Runs with PET-OMat-S in UPET 0.3.1 are used to find the pressure at which W3MoSi8 (C2/m) reaches a lattice parameter a of 12.302 Å. A deviation of up to 0.009 Å is accepted. We can run at 0, 2.5, 5 and 10 GPa. No other settings are possible.

We start at 0 GPa. The result is 12.476 Å. So far the result is too high. Since pressure usually shortens the lattice parameters, the next run uses 5 GPa. The result is 12.384 Å. The last two runs, joined by a straight line, hit the target near 9.5 GPa. The closest available setting is 10 GPa, which gives 12.300 Å. This is within the tolerance of the target, 12.302 Å. The search ends here, after three runs.